### Matching a set lattice thermal conductivity at 300 K across crystals that contain beryllium

This entry searches 9 crystals that contain beryllium for a lattice thermal conductivity at 300 K of 6.94 W/(m K). A deviation of 0.90 W/(m K) is accepted. Each candidate is calculated in turn with PET-OMat-S in UPET.

Earlier calculations provide the transverse speed of sound for all candidates. The table gives them.

| candidate | structure | transverse speed of sound (km/s) |
|---|---|---|
| BeSe | zinc blende | 3.557 |
| ZnBeS2 | P-4m2 | 3.687 |
| ZnBeS2 | P6_3mc | 3.667 |
| BeCd5Te4Se2 | P3m1 | 1.668 |
| LiBePS4 | I-4 | 3.113 |
| BeCd2Te2Se | I-4m2 | 1.915 |
| Zn2BeSeS2 | P3m1 | 2.931 |
| LiBeP | P4/nmm | 4.778 |
| BeHg2S3 | Imm2 | 1.939 |

Earlier results for crystals that contain beryllium show a trend. Those with a higher transverse speed of sound mostly have a higher lattice thermal conductivity at 300 K. This guides the choice of candidate.

The calculation for BeCd2Te2Se comes first. Its lattice thermal conductivity at 300 K is 5.97 W/(m K).

This is below the target. The next candidate should have a higher transverse speed of sound. The choice is BeHg2S3 (1.939 km/s), which gives 1.44 W/(m K).

The calculation for BeHg2S3 did not bring the target closer. Clearly the transverse speed of sound does not decide alone. The search continues. A result that is too low calls for a higher transverse speed of sound. The candidate Zn2BeSeS2 has 2.931 km/s. It yields 7.57 W/(m K).

This crystal is the one that was looked for.